Adjusting the biaxial strain in the (110) plane to obtain a chosen strain normal to the plane for EuTiO3 (cubic perovskite)

At which biaxial strain in the (110) plane does the strain normal to the plane of EuTiO3 (cubic perovskite) come to 0.83 %, within 0.20 %? This is determined here by calculations with PBEsol, carried out in VASP. Runs can be performed at -2.4, -1.2, +1.2 and +2.4 %, and at no settings in between.

A first calculation at +1.2 % returns −0.90 %. At this point the result is too low. It is known that a crystal that is stretched in a plane usually gets thinner across it. This points the search toward −1.2 %, where the value is 0.94 %.

This meets the target of 0.83 % within the tolerance, so the search stops after two runs. An interpolation between the calculated points places the exact value of 0.83 % at about −1.06 %.